### Tuning the mean nearest-neighbour distance of TiSe3 (P2_1/m) through the share of Se replaced by Te

The question was which share of Se replaced by Te brings the mean nearest-neighbour distance of TiSe3 (P2_1/m) to 2.607 Å, give or take 0.020 Å. I answered it with r2SCAN+D3(BJ) runs in VASP. We can only run it at 0, 33.3, 50, 83.3 and 100 %.

I began with a run at 100 %. It came out at 2.809 Å. The value from the first run was too high, and that run already used an extreme setting. So the search can only go one way. 83.3 % comes next and gives 2.731 Å. A straight line through the last two runs reaches the target at about 57 %. The nearest available setting is 50 %. It gave 2.617 Å. This lies within the tolerance of the target. The search took three runs.